Which of 9 crystals of space group P6_222 has a longitudinal speed of sound of 8.1 km/s, within 0.2 km/s? The longitudinal speed of sound is calculated with PBEsol in the unnamed code, one candidate at a time.

From earlier calculations, the volume per atom is known for every candidate:

| candidate | volume per atom (Å³) |
|---|---|
| TaSi2 | 14.300 |
| CrSi2 | 11.585 |
| SrPt2Si | 19.861 |
| MoSi2 | 13.222 |
| MoPb2 | 21.528 |
| MoSn2 | 19.124 |
| WSi2 | 13.306 |
| NbSi2 | 14.385 |
| NbGe2 | 15.872 |

Earlier results for crystals of space group P6_222 suggest that a larger volume per atom usually comes with a lower longitudinal speed of sound. The search uses this.

For MoSn2, the first candidate, the longitudinal speed of sound comes out as 5.0 km/s.

Below the target. WSi2 has a smaller volume per atom, 13.306 Å³, and gives 6.7 km/s.

Since the value is too low, CrSi2 is tried next for its smaller volume per atom of 11.585 Å³. It gives 9.2 km/s.

A straight line through the last two results puts the target at a volume per atom of about 12.342 Å³. MoSi2 comes nearest among those left, at 13.222 Å³, and gives 8.3 km/s.

A match. Search finished after four runs.